I want to find the pressure at which Cu3AsP2Cl2 (Fmm2) has a mean nearest-neighbour distance of 2.250 Å, within 0.003 Å. For this I use PBE in GPAW 26.7.0. My calculations are limited to the following settings: 0, 1.5, 3, 4.5 and 6 GPa.

Starting at 0 GPa, I find 2.315 Å.

I have a value that is too high. Because pressure usually brings the atoms closer together, the next setting to try is 1.5 GPa, and it yields 2.296 Å.

The linear estimate from the last two runs is about 5.1 GPa. The nearest setting I can use is 4.5 GPa, and there I obtain 2.265 Å.

If the value changed linearly, the target would be reached at about 6.0 GPa. The closest available setting is 6 GPa. It gives 2.251 Å.

That meets the target: at 6 GPa the value is 2.251 Å, and it took four runs.